The search looked for a volume per atom of 9.5 Å³, within 0.6 Å³, among 12 crystals of three elements. Each candidate was calculated in turn in the unnamed plane-wave code at the PBEsol level. Each candidate's mean atomic mass had been known before the search and is given here.

```
candidate           mean atomic mass (u)
TiNiSi4 (R-3m)                        36
SiGe2Sn (P3m1)                        73
In2SeS (P4/mmm)                       85
Hf4TeO7 (Pmm2)                        79
Zr3VC4 (Cmmm)                         47
MgSnP2 (I-42d)                        51
AlGaNi2 (P4/mmm)                      54
CaIn2Te4 (I-4)                       111
B2AsN (P-4m2)                         28
TiNbC (P3m1)                          51
Zr3HfN4 (Imm2)                        64
SrSnSe3 (P6_3/mmc)                    89
```

In earlier results for crystals of three elements, those with a higher mean atomic mass tended to have a larger volume per atom. Candidates were chosen with this in mind. SiGe2Sn was calculated first. Its volume per atom was 24.9 Å³. To bring the value down, B2AsN was calculated next, its mean atomic mass being 28 u and thus lower. The result was 9.4 Å³. The search ended here, since this was the crystal that had been sought.